The question here is which of 14 crystals of four elements has a formation energy of −0.9027 eV/atom, within 0.0900 eV/atom. The formation energy is calculated one candidate at a time with r2SCAN in GPAW.

The mean atomic mass of each candidate is already known and is listed in the following table.

| candidate | structure | mean atomic mass (u) |
|---|---|---|
| In4Au4Sn3Sb | Pm | 144 |
| TiTaNb2O8 | Pm | 45 |
| Al2AgAuO4 | P-6m2 | 53 |
| Sc3Al3In2N8 | Cm | 35 |
| CuAgPdSn | Pm | 99 |
| BeAl2P2S | P-6m2 | 26 |
| Zn2Cd9HgS12 | Cm | 72 |
| Mg2Ge2Te3Se3 | Cm | 81 |
| Nb2VCN2 | P3m1 | 46 |
| Mg2ZnCdTe4 | Cm | 92 |
| MgZnCd2S4 | Cm | 55 |
| SrCaSn2O6 | Imm2 | 46 |
| Hf2NbSiC4 | P3m1 | 66 |
| Hf2TiCN2 | P-3m1 | 74 |

The choice of candidates is guided by earlier results for crystals of four elements, in which a higher mean atomic mass mostly came with a higher formation energy.

For Zn2Cd9HgS12, the first crystal calculated, the result is −0.7949 eV/atom.

That is above the target, so we choose Hf2NbSiC4, whose mean atomic mass of 66 u is lower. It gives −0.2003 eV/atom.

For Hf2NbSiC4 the value moved the wrong way, which shows that the mean atomic mass is not the only factor. The search continues from here. Since the value is too high, the next candidate is Nb2VCN2, with a lower mean atomic mass of 46 u. Its result is −0.9393 eV/atom.

It matches the target of −0.9027 eV/atom within the tolerance, and the search stops after three runs.